The question is which of 11 crystals that contain sulfur reaches a quasiparticle mass enhancement of 1.071, to within 0.030. Each candidate is calculated separately with PBEsol+DMFT, using w2dynamics 1.1.5 on the bands of Quantum ESPRESSO 7.5. The crystal structures were relaxed beforehand with a different method, r2SCAN. The calculations assume a paramagnet at 600 K.

Earlier calculations give the maximum lasting d-shell moment of each candidate, as listed below.

| candidate | structure | max. lasting moment of a d shell (μB) |
|---|---|---|
| CaPdS2O | Cmcm | 0.19 |
| VS | NiAs type | 0.48 |
| TiS2 | I4_1/amd | 0.00 |
| Sr2Ni2S5O | Amm2 | 0.15 |
| VGe3S8 | Immm | 0.57 |
| ZnCuS2 | P3m1 | 0.01 |
| Zr2V2SeS7 | Cm | 0.97 |
| TiS | WC type | 0.05 |
| Fe2S3 | R-3c | 0.32 |
| Ba3CaRu2S9 | P-3m1 | 0.20 |
| V3GeS8 | Immm | 1.09 |

To decide which candidate to try, we use what is known about crystals that contain sulfur. Earlier results show that those with a larger maximum lasting d-shell moment mostly have a larger quasiparticle mass enhancement. The first candidate is TiS. Its quasiparticle mass enhancement comes out as 1.193. The value exceeds the target, so a crystal with a smaller maximum lasting d-shell moment comes next. For TiS2, with 0.00 μB, the result is 1.046. No further crystals need to be checked, because this result is within the tolerance. This crystal is the one that was looked for.